Looking for the biaxial strain in the (001) plane that gives Fe6SiGe (P4/mmm) an in-plane stress of -3.461 GPa (within 0.300 GPa). Using SevenNet-0 in SevenNet. Settings are limited to -2, -1, +1 and +2 %. Other values cannot be run.

At -1 % the value is -1.539 GPa. The result is too high. From physics, more stretching needs more tensile stress. So the search goes to -2 %. It gives -3.286 GPa. Close enough to -3.461 GPa. Search done after two runs.